Using VASP with PBE, we search for the pressure at which the band gap of ScSn2BiO6 (Imm2) equals 0.438 eV within 0.020 eV. The runs are restricted to 0, 2, 4 and 6 GPa, and no other settings can be used.

The first run, at 0 GPa, gives 0.264 eV. At the extreme setting the value is too low. With no setting further out to try, the search has to continue on the opposite side, and 2 GPa is the next candidate. Its result is 0.431 eV. This result is close enough to the target, so no further runs are needed.